**A crystal with a chosen ionisation energy among films with (11-20) faces**

The task is to find which of 12 films with (11-20) faces has an ionisation energy of 5.5 eV, to within 0.1 eV. We work through the candidates one by one. The calculations use r2SCAN in VASP 6.6.1.

Earlier calculations give the band gap for each candidate. They are listed in the table below.

| candidate | crystal structure | film | band gap (eV) |
|---|---|---|---|
| MgZn4Te5(11-20) | R3m | 8.7 Å | 2.435 |
| GdInN2(11-20) | R-3m | 3.5 Å | 0.493 |
| ScInO3(11-20) | P3m1 | 10.1 Å | 2.211 |
| AlInP2(11-20) | R3m | 8.0 Å | 1.736 |
| Ga4BSb2As3(11-20) | R3m | 6.0 Å | 0.235 |
| Cd2PCl(11-20) | P3m1 | 8.6 Å | 1.175 |
| Y2GaInN4(11-20) | R-3m | 8.4 Å | 1.128 |
| MgTe(11-20) | wurtzite | 6.9 Å | 3.284 |
| Cd2PI(11-20) | P3m1 | 4.3 Å | 2.538 |
| AlInO3(11-20) | R3m | 6.5 Å | 2.194 |
| CaGaGeH(11-20) | P3m1 | 4.2 Å | 0.695 |
| Ga2PN(11-20) | P3m1 | 3.5 Å | 2.621 |

The choice was guided by earlier results for films with (11-20) faces. In that group, those with a larger band gap mostly have a higher ionisation energy. Our first candidate is GdInN2(11-20), with a calculated ionisation energy of 3.7 eV. The value is too low, so the next crystal needs a larger band gap. We try MgZn4Te5(11-20) (2.435 eV) and get 5.6 eV. MgZn4Te5(11-20) meets the target of 5.5 eV with 5.6 eV. This took two runs.